Which of 8 crystals that contain mercury has an elastic constant C12 of 19 GPa, within 1 GPa? We calculate the elastic constant C12 for one candidate at a time with optB88-vdW in SIESTA. The mean nearest-neighbour distance of every candidate is already known from earlier calculations. The table below collects these values.

```json
[
  {"candidate": "KHgCl3 (cubic perovskite)", "mean nearest-neighbour distance (Å)": 2.884},
  {"candidate": "HgTe (wurtzite)", "mean nearest-neighbour distance (Å)": 2.872},
  {"candidate": "Cd3HgSeS3 (P3m1)", "mean nearest-neighbour distance (Å)": 2.590},
  {"candidate": "HgF2 (fluorite)", "mean nearest-neighbour distance (Å)": 2.430},
  {"candidate": "HgTe (P3_121)", "mean nearest-neighbour distance (Å)": 2.816},
  {"candidate": "CdHgS2 (P3m1)", "mean nearest-neighbour distance (Å)": 2.586},
  {"candidate": "RbHgBr3 (cubic perovskite)", "mean nearest-neighbour distance (Å)": 3.023},
  {"candidate": "HgCl2 (R-3m)", "mean nearest-neighbour distance (Å)": 2.734}
]
```

Earlier results for crystals that contain mercury show that those with a larger mean nearest-neighbour distance mostly have a lower elastic constant C12, which helps guide the choice here.

1. The search opens with Cd3HgSeS3, and its elastic constant C12 is 49 GPa.
2. That is too high, so we turn to a crystal with a larger mean nearest-neighbour distance: KHgCl3, whose mean nearest-neighbour distance is 2.884 Å. It gives 19 GPa.

That makes it the crystal the search was after, and it ends after two runs.